Target density of states near the Fermi level: 0.570 states/eV per atom, within 0.030 states/eV per atom. Candidates: 12 crystals that contain molybdenum. Calculated one by one, SCAN+rVV10, VASP. The table lists the volume per atom for each candidate. These values come from earlier calculations.

| candidate | structure | volume per atom (Å³) |
|---|---|---|
| Zn6Mo | Fm-3m | 15.47 |
| TaMo | Cmmm | 16.38 |
| MoC | P6_3/mmc | 10.35 |
| Ta3Mo | Fm-3m | 16.86 |
| Ga6Mo | Fm-3m | 16.57 |
| MoB | I4_1/amd | 10.23 |
| NbMoSi4 | P4/mmm | 13.88 |
| TiMoSi4 | P4/mmm | 13.63 |
| WMoSi4 | P4/mmm | 13.27 |
| TaW5Mo2 | I4/mmm | 15.76 |
| Zr2Mo2C3N | R-3m | 11.45 |
| TiMo | Cmmm | 15.66 |

We pick using a trend seen before in crystals that contain molybdenum. Those with a larger volume per atom mostly have a higher density of states near the Fermi level. The trend is not assumed beyond crystals that contain molybdenum.

1. First candidate: TiMoSi4. Density of states near the Fermi level: 0.314 states/eV per atom.
2. Under target, so larger volume per atom next. Candidate Zn6Mo, volume per atom 15.47 Å³. Result: 0.575 states/eV per atom.

This is the crystal we were looking for. The search ends.